Tuning the density of CoSn2 (I4/mcm) by share of Sn replaced by Pb

The aim is the share of Sn replaced by Pb that brings the density of CoSn2 (I4/mcm) to 9.168 g/cm³ within 0.200 g/cm³. The calculations use PBEsol in the unnamed code. Calculations are available only at 0, 25, 50, 75 and 100 %.

The calculation at 25 %, the starting point, gives 10.277 g/cm³. The result lies above the target. To establish the direction, a second run at 0 % is needed, and it gives 9.249 g/cm³. This value falls within the tolerance, and no further runs are needed.